### Screening crystals of space group P3m1 for a given shear modulus

Which of 15 crystals of space group P3m1 has a shear modulus of 90.80 GPa, within 4.00 GPa? To answer this, I calculated the shear modulus of one candidate after another with PET-OMat-S in UPET.

Earlier calculations provide the volume per atom for each candidate, as listed in the following table.

```json
[
  {"candidate": "TiCuAg", "volume per atom (Å³)": 15.7},
  {"candidate": "NiPtGe", "volume per atom (Å³)": 14.6},
  {"candidate": "Co5Ni4Pt", "volume per atom (Å³)": 11.5},
  {"candidate": "Cr2WMoN4", "volume per atom (Å³)": 9.3},
  {"candidate": "Al6CoIr3", "volume per atom (Å³)": 15.3},
  {"candidate": "Al3Sb2As", "volume per atom (Å³)": 27.9},
  {"candidate": "Ta2NbMoP4", "volume per atom (Å³)": 15.6},
  {"candidate": "Al5InP6", "volume per atom (Å³)": 21.7},
  {"candidate": "GaInP2", "volume per atom (Å³)": 23.6},
  {"candidate": "HgSiPN", "volume per atom (Å³)": 17.7},
  {"candidate": "TiCoNiSi6", "volume per atom (Å³)": 14.2},
  {"candidate": "Cd5HgSe4S2", "volume per atom (Å³)": 28.8},
  {"candidate": "AlGaIn4N6", "volume per atom (Å³)": 14.4},
  {"candidate": "FeCuSbAs", "volume per atom (Å³)": 16.9},
  {"candidate": "NbMoN", "volume per atom (Å³)": 13.3}
]
```

For crystals of space group P3m1, earlier calculations show that the shear modulus mostly falls as the volume per atom rises: a larger volume per atom usually comes with a lower shear modulus. This guided my choice.

1. The shear modulus of Al3Sb2As, the first candidate, is 30.16 GPa.
2. The value is below the target. Moving to a smaller volume per atom, I calculated Al5InP6, whose volume per atom is 21.7 Å³, and found 42.79 GPa.
3. Because this is too low, I picked TiCuAg next, with a smaller volume per atom (15.7 Å³). The calculation yields 32.34 GPa.
4. The result for TiCuAg moved away from the target, contrary to the rule of thumb, so the volume per atom is clearly not the only factor. I continued the search from here. Since the result falls short of the target, the next candidate has a smaller volume per atom. I took Cr2WMoN4 (9.3 Å³) and obtained 187.60 GPa.
5. The last two results, joined by a straight line, point to a volume per atom of about 13.3 Å³. Among those left, NbMoN is closest, at 13.3 Å³. It yields 79.49 GPa.
6. To raise the result, I turned to Co5Ni4Pt, which has a smaller volume per atom of 11.5 Å³. Its result is 90.88 GPa.

The search therefore ends here, with this crystal as the one sought.